There are 15 crystals of four elements to choose from. We look for one with a minimum direct gap of 4.23 eV, within 0.20 eV. The minimum direct gap is calculated with rev-vdW-DF2 in CP2K 2026.2, one candidate at a time. Before these calculations, all structures were relaxed with PBEsol.

The following table gives the known mean atomic mass of every candidate.

| candidate | structure | mean atomic mass (u) |
|---|---|---|
| SrZnAsF | P4/nmm | 61.7 |
| Sr2TaInO6 | I4/m | 56.7 |
| Zn5Cd2Te6S | R3m | 96.4 |
| YSc2InN4 | P2/m | 43.7 |
| Ga5Sb2AsP2 | Cm | 72.9 |
| Sr2TaAlO6 | I4/m | 47.9 |
| Sr2TaGaO6 | I4/m | 52.2 |
| K2Al2Sb2O7 | P-3m1 | 37.5 |
| Sr2TiSnO6 | P4/mmm | 43.8 |
| HfSnPb2O6 | P4mm | 80.8 |
| Pb6Te3Se2S | C2/m | 151.3 |
| Rb2Al2Sb2O7 | P-3m1 | 44.6 |
| Ba2ZnTeO6 | Fm-3m | 56.4 |
| ZrTiPb2O6 | I4mm | 64.9 |
| YScNb2O8 | P2 | 37.3 |

We know something about crystals of four elements from earlier results. When their mean atomic mass rises, their minimum direct gap mostly falls. So a candidate with a higher mean atomic mass likely has a smaller minimum direct gap.

The first calculation is for Pb6Te3Se2S. It gives 0.38 eV. This is too low. So we pick a crystal with a lower mean atomic mass: HfSnPb2O6, with 80.8 u. It gives 2.58 eV. The result is below the target. The next candidate should have a lower mean atomic mass. We take Sr2TaGaO6, whose mean atomic mass is 52.2 u. It gives 4.23 eV. The tolerance is met. We have found the crystal we were looking for.